Finding the share of Ga replaced by Al that gives Ga2O3 (R-3c) a target density

Calculations with LDA in VASP 6.6.1 are used to find out at which share of Ga replaced by Al the density of Ga2O3 (R-3c) equals 5.953 g/cm³, to within 0.100 g/cm³. Only the settings 0, 25, 50, 75 and 100 % can be computed.

The starting point is 50 %, and the result there is 5.405 g/cm³. This is below the target, and a single run does not show which way to move, so a second run is made at 100 %. It gives 4.043 g/cm³.

From the last two runs, a linear estimate puts the target at about 30 %. The run is made at 25 %, the nearest available setting, and gives 6.004 g/cm³. This result is within the tolerance, so the search ends here.